The target was a mean nearest-neighbour distance of 2.273 Å for HfWS5 (I4mm), within 0.002 Å, reached by varying the pressure. The calculations used PBE in Quantum ESPRESSO. Runs were possible only at 0, 1, 2 and 3 GPa.

At 0 GPa, the first run gave 2.295 Å. The value so far was too high. Since pressure usually brings the atoms closer together, the next run used 2 GPa, which gave 2.273 Å. That met the target of 2.273 Å within the tolerance, which closed the search.